Finding the biaxial strain in the (0001) plane at which NaRhO2 (R-3m) reaches a target effective electron mass

At which biaxial strain in the (0001) plane does the effective electron mass of NaRhO2 (R-3m) come to 0.77 mₑ, within 0.01 mₑ? This was determined from MS2 calculations in GPAW. For the geometries, we relied on an earlier relaxation with PBEsol. Within this study, runs can be made at -4.5, -3, -1.5 and 0 % and at no other setting.

We started at 0 %, which gives 0.83 mₑ. -1.5 % was tried next, because the first run, made at the end of the range of settings, gave a value that was too high and left candidates on one side only. It gave 0.79 mₑ. That step was correct in direction but too short. At -3 %, further on, the result is 0.77 mₑ. The result agrees with the target of 0.77 mₑ within the tolerance, so the search stopped here.